We are looking for a crystal with a Debye temperature of 360.85 K, give or take 10.00 K, among 8 crystals of space group C2/m. Each candidate is calculated in turn with PET-MAD-S 1.6, using UPET.

The table below gives the volume per atom of every candidate, taken from earlier calculations.

| candidate | volume per atom (Å³) |
|---|---|
| WMo6 | 15.853 |
| Y2ScInN4 | 13.301 |
| Mg2CdC3N6 | 11.631 |
| Hf3P4 | 19.955 |
| Sn2Pb2Te3Se | 32.507 |
| Li3Os4Si3 | 12.133 |
| AlIn2Sb2N | 24.665 |
| K2BiSbTe4 | 36.682 |

Among crystals of space group C2/m, a larger volume per atom has mostly gone with a lower Debye temperature in earlier results. The search uses this as a guide. We begin with Mg2CdC3N6. Its Debye temperature is calculated as 494.29 K. Since that is too high, Hf3P4 is run next for its larger volume per atom (19.955 Å³). It gives 354.96 K. That is the one. Two runs in all.